Out of 15 crystals that contain gallium, I want one whose formation energy comes to -1.402 eV/atom within 0.060 eV/atom. The calculations use LDA in CP2K, and I do them for one candidate at a time. Earlier calculations give the volume per atom for each candidate, as follows.

```
candidate,volume per atom (Å³)
Sc2Al2GaN5 (R-3m),9.45
Ga4TeSeS2 (Pm),24.58
Al2GaInP4 (P1),21.06
Sc6GaBiC2 (P4/mmm),17.29
Y2AlGaN4 (Pmm2),13.17
ScAl6Ga3In2P12 (P1),21.08
Sc4GaN5 (C2/m),10.59
GaInTe2 (P-6m2),31.85
YAl2Ga2InAs6 (Cm),24.61
Ga2In3Sb5 (R3m),31.38
Ga2In2Sb3P (Cmm2),28.40
Ga2GeBi2Te7 (P-3m1),28.64
Ga5In3As8 (Amm2),24.18
Ga3AlAs4 (P3m1),22.23
GaIn4N5 (Imm2),14.40
```

For crystals that contain gallium, earlier results link a larger volume per atom to a higher formation energy in most cases. That guided which candidate I took. The first candidate is Sc4GaN5, with a formation energy of -1.963 eV/atom. That is too low, so the next candidate should have a larger volume per atom. I chose Sc6GaBiC2, whose volume per atom is 17.29 Å³. It gives -0.795 eV/atom. Linear estimate from the last two results: a volume per atom of about 13.81 Å³. Nearest remaining candidate: GaIn4N5, with 14.40 Å³. Result: -0.293 eV/atom. The result for GaIn4N5 moved away from the target, against the rule of thumb, so volume per atom is not the only factor. I continue the search. Since the result is above the target, I picked a crystal with a smaller volume per atom: Y2AlGaN4, at 13.17 Å³. It gives -1.407 eV/atom. Y2AlGaN4 reaches -1.407 eV/atom, close enough to -1.402 eV/atom, and ends the search.